## Solving for the pressure at which LaPd3B (Pm-3m) reaches a target lattice parameter a

At which pressure does the lattice parameter a of LaPd3B (Pm-3m) come to 4.2749 Å, within 0.0070 Å? We answer this with PBE calculations in SIESTA 5.4.2. We can run the calculation at 0, 4, 8 and 16 GPa, and at no other setting.

We start at 0 GPa. The result is 4.4190 Å. The value so far is too high. We know that pressure usually shortens the lattice parameters. The next setting is therefore 4 GPa. It gives 4.3761 Å. From the last two runs, a straight line gives about 13.4 GPa. We take 16 GPa, the nearest setting. It returns 4.2716 Å. The result is close enough to 4.2749 Å. No further run is needed.